### Adjusting shear strain between [11-20] and [1-100] to reach a target mean nearest-neighbour distance in SnS2 (CdI2 type)

This search looks for the shear strain between [11-20] and [1-100] that brings the mean nearest-neighbour distance of SnS2 (CdI2 type) to 2.586 Å within 0.002 Å. All runs use rev-vdW-DF2 in Quantum ESPRESSO. Runs are possible only at the following settings: 0, +1.5, +3 and +4.5 %.

Starting at 0 %, the calculation gives 2.597 Å. Starting from an end setting gave a result that is too high. The search therefore proceeds in the one direction left open, to +1.5 %, where the result is 2.586 Å. The search is complete after two runs, since the value meets the tolerance.